For CdSiAs2 (I-42d), the question is which biaxial strain in the (100) plane gives a mean nearest-neighbour distance of 2.4508 Å, with a tolerance of 0.0010 Å. The runs use r2SCAN in the unnamed plane-wave code. Calculations are available only at -1, 0, +1 and +2 %.

The search begins at 0 %, which gives 2.4363 Å.

The value found up to this point is too low. Stretching a crystal usually moves its atoms apart, so the search moves to +1 %, where the result is 2.4432 Å.

By a linear estimate from the last two runs, the target lies at about +2.1 %. The closest setting that can be used is +2 %, and it gives 2.4503 Å.

Since the value is now within the tolerance, no further runs are needed. The search took three runs in all.

The table below lists all of these runs in the order in which they were made.

\begin{tabular}{lr}
\hline
strain (\%) & mean nearest-neighbour distance (Å) \\
\hline
0 & 2.4363 \\
1 & 2.4432 \\
2 & 2.4503 \\
\hline
\end{tabular}